We want to find the share of Zn replaced by Cd at which ZnSe (P6_222) has a volume per atom of 24.85 Å³, give or take 0.30 Å³. The runs use optPBE-vdW in VASP 6.6.1. We can run the calculation at 0, 33.3, 66.7, 83.3 and 100 %, and at no other setting.

A first run at 100 % yields 26.83 Å³.

Because the first run already sat at the end of the range and came out too high, every remaining setting lies on one side of it. We therefore continued with 66.7 % and obtained 25.00 Å³. This meets the target of 24.85 Å³ within the tolerance, so no further runs are needed.